**Which of the crystals of space group R-3m has the wanted volume per atom**

Which of 13 crystals of space group R-3m comes to a volume per atom of 26.7 Å³, within 0.8 Å³, is found by calculating the candidates one after another with RPBE in VASP.

We already know the mean atomic mass of all candidates. The table lists it.

```
candidate	mean atomic mass (u)
CuAu	130.26
BiTe	168.29
Sb	121.76
B	10.81
Bi	208.98
CaO	28.04
Pd2Bi2Te	151.68
Te	127.60
Li	6.94
FeAu	126.41
GaP	50.35
PdPt	150.75
P	30.97
```

Previous results for crystals of space group R-3m point to a pattern. Those with a higher mean atomic mass tend to have a larger volume per atom, and this pattern steers the search.

First in line is PdPt, with a result of 15.7 Å³. The last result lies below the target, which calls for a higher mean atomic mass. The candidate Bi, at 208.98 u, yields 38.8 Å³. A straight line through the last two results puts the target at a mean atomic mass of about 178.48 u. Of the candidates left, BiTe comes nearest (168.29 u), and it gives 34.9 Å³. The last result lies above the target, which calls for a lower mean atomic mass. The candidate Pd2Bi2Te, at 151.68 u, yields 26.4 Å³. That result lies within the tolerance, which makes this crystal the one being sought. The search ends after four runs.